# Control of the density of Al2SbP (R3m) by biaxial strain in the (0001) plane

The aim was to find the biaxial strain in the (0001) plane that brings the density of Al2SbP (R3m) to 3.431 g/cm³, within 0.009 g/cm³. The calculations used LAK in VASP. Runs can be performed at -1.2, 0, +1.2 and +2.4 %, and at no other setting.

The initial run at 0 % resulted in 3.371 g/cm³. So far the result is too low. It is known that stretching a crystal usually lowers its density. The search therefore moves to -1.2 %. There the value is 3.436 g/cm³. This lies within the tolerance of the target value. No further runs are needed.